The question addressed is which biaxial strain in the (001) plane gives Al8Cu2PtRu (C2) a volume per atom of 15.457 Å³ to within 0.008 Å³. The answer comes from a series of PBE calculations in VASP 6.6.1. Runs are possible only at the following settings: -0.5, 0, +0.5 and +1 %.

The search begins at 0 %, where the calculation gives 15.508 Å³.

The value obtained so far is too high. Because stretching a crystal usually gives it more volume, the search moves to -0.5 %, which gives 15.454 Å³.

This result lies within the tolerance around the target of 15.457 Å³, so the search stops here after two runs.